## Selecting films that contain phosphorus by ionisation energy

The target is an ionisation energy of 4.909 eV, within 0.040 eV, among 9 films that contain phosphorus. Each candidate is calculated in turn with HSE06@PBE, using GPAW. Relaxed structures served as input, obtained beforehand with PBEsol.

From earlier calculations, the band gap of every candidate is already known:

| candidate | crystal structure | film | band gap (eV) |
|---|---|---|---|
| Al5As3P2(100) | Imm2 | 4.0 Å | 2.8 |
| ZnP2(001) | P4_12_12 | 18.4 Å | 2.1 |
| Al2GaAs2P(100) | Imm2 | 5.9 Å | 0.9 |
| Mg3P2(11-20) | P-3m1 | 10.3 Å | 1.5 |
| In3AsP2(11-20) | P3m1 | 8.4 Å | 1.7 |
| Na2PS3(110) | C2/m | 5.6 Å | 4.1 |
| Ga2AsP(100) | Pmn2_1 | 3.9 Å | 2.4 |
| GaIn2P3(11-20) | P3m1 | 8.1 Å | 2.0 |
| In2AsP(11-20) | R3m | 6.3 Å | 1.0 |

Among films that contain phosphorus, a larger band gap has mostly gone with a higher ionisation energy in earlier results, and the search uses this to choose.

A first calculation, for Mg3P2(11-20), yields 4.773 eV. Since the result falls short of the target, GaIn2P3(11-20) follows, its band gap being larger at 2.0 eV. The result is 5.697 eV. Linear estimate: a band gap near 1.6 eV. The closest remaining candidate is In3AsP2(11-20), at 1.7 eV, with a result of 5.493 eV. Search outcome: based on the results so far and the rule that guided the search, the wanted crystal should have a band gap between 1.5 eV and 1.7 eV. None of the untried candidates falls in that range. The closest result was that of Mg3P2(11-20), at 4.773 eV.